Which strain along [110] under uniaxial stress gives Ga2CdO4 (spinel) the transverse strain I want

To find the strain along [110] under uniaxial stress at which the transverse strain of Ga2CdO4 (spinel) comes to -0.356 %, give or take 0.070 %, I did a series of PBE runs in Quantum ESPRESSO. I have -2, -1, +1 and +2 % to choose from when setting up runs, and nothing in between.

Starting at +2 %, I get -0.696 %. The result so far is too low. Since a crystal that is stretched in one direction usually shrinks across it, I moved to -1 %, which gives 0.327 %.

By a straight line through the two latest results the target lies at about +1.0 %. At +1 %, the closest available, I get -0.356 %. This meets the target of -0.356 % within the tolerance, and I stopped after three runs.